I looked for one of 9 crystals that contain indium with a maximum zone-centre phonon frequency without LO shift of 762.88 cm⁻¹ within 10.00 cm⁻¹, calculating the candidates one by one with PBEsol in VASP. Here are the bulk moduli of the candidates, as known from previous calculations:

```json
[
  {"candidate": "In5SbAs2P2", "structure": "Imm2", "bulk modulus (GPa)": 56.2},
  {"candidate": "GaIn3P4", "structure": "Amm2", "bulk modulus (GPa)": 69.8},
  {"candidate": "Ga2InSbAs2", "structure": "I-4m2", "bulk modulus (GPa)": 57.5},
  {"candidate": "LaIn2N3", "structure": "P-3m1", "bulk modulus (GPa)": 151.9},
  {"candidate": "InSb", "structure": "rock salt", "bulk modulus (GPa)": 56.9},
  {"candidate": "AlIn2P3", "structure": "P-3m1", "bulk modulus (GPa)": 91.3},
  {"candidate": "AlInO3", "structure": "P6_3/mmc", "bulk modulus (GPa)": 196.9},
  {"candidate": "Ga2InAsN2", "structure": "P3m1", "bulk modulus (GPa)": 108.4},
  {"candidate": "GaIn2N3", "structure": "I-4m2", "bulk modulus (GPa)": 149.1}
]
```

Past results for crystals that contain indium show the bulk modulus and maximum zone-centre phonon frequency without LO shift rising together for the most part, with a higher bulk modulus generally meaning a higher maximum zone-centre phonon frequency without LO shift. That shaped the order of the search.

The first candidate was GaIn2N3, with a maximum zone-centre phonon frequency without LO shift of 606.93 cm⁻¹. The value falls short, which calls for a higher bulk modulus. AlInO3, with 196.9 GPa, gave 760.11 cm⁻¹. So this is the crystal in question, and the search ended after two runs.